### A crystal with the wanted effective electron mass among crystals that contain zinc

Goal: find which of 8 crystals that contain zinc has an effective electron mass of 0.318 mₑ, within 0.005 mₑ. We calculate the effective electron mass one candidate at a time with MS2 in VASP. We take structures that were relaxed beforehand with PBE, not with the method of these calculations. Earlier calculations supply the band gap of the candidates. They appear in the following table.

| candidate | structure | band gap (eV) |
|---|---|---|
| ZnHgSiSe4 | I-4 | 1.51 |
| Mg5ZnO6 | P2/m | 3.63 |
| Mg2Zn5CdSe8 | R3m | 1.35 |
| Zn4SeS3 | R3m | 1.80 |
| MgZn2CdO4 | Amm2 | 0.76 |
| ZnHgSiTe4 | I-4 | 1.30 |
| MgZnCd2Te4 | Cm | 1.34 |
| ZnHgSiS4 | I-4 | 2.04 |

Within crystals that contain zinc, earlier results show that a larger band gap mostly means a larger effective electron mass. The search relies on this rule for these crystals only. We begin the search at MgZn2CdO4, which yields 0.181 mₑ. We need a higher value and turn to ZnHgSiS4, with a larger band gap of 2.04 eV. It returns 0.249 mₑ. Linear estimate: a band gap of about 3.34 eV. Nearest remaining candidate: Mg5ZnO6 (3.63 eV). Result: 0.316 mₑ. The result meets the target of 0.318 mₑ, so this crystal is the answer.